The question considered here is which biaxial strain in the (0001) plane gives Al2BP3 (P3m1) a basal-plane lattice thermal conductivity at 300 K of 36 W/(m K), to within 1 W/(m K). It is answered with PET-OMat-S calculations carried out in UPET. The set of settings at which calculations were possible is limited to -2.4, -1.6, -0.8 and 0 %.

At 0 %, the initial run yields 28 W/(m K). A value that is too low at an extreme setting leaves only one direction open. Accordingly, −1.6 % was examined next, and it gave 36 W/(m K). Since this agrees with the target of 36 W/(m K) to within the tolerance, the search concludes after two runs.